# Finding the biaxial strain in the (001) plane that gives CoNi6PtSi8 (Pm) the right mean nearest-neighbour distance

To settle which biaxial strain in the (001) plane yields a mean nearest-neighbour distance of 2.283 Å for CoNi6PtSi8 (Pm), within 0.001 Å, a series of PET-OMat-S calculations was run in UPET 0.3.1. Because runs can only be performed at -3, -2, -1 and 0 %, the question comes down to choosing among these settings.

At 0 %, the opening run comes out at 2.297 Å. It is known that stretching a crystal usually moves its atoms apart. Since the value found so far is too high, the search shifts accordingly to −1 %, where the result is 2.292 Å. Fitting a straight line to the last two points puts the target near −2.8 %. At −3 %, the nearest setting available, the result is 2.283 Å. That is within the tolerance, so the search ends there, after three runs.

The following table brings all of the runs together, keeping the order in which they were done.

| strain (%) | mean nearest-neighbour distance (Å) |
|---|---|
| 0 | 2.297 |
| −1 | 2.292 |
| −3 | 2.283 |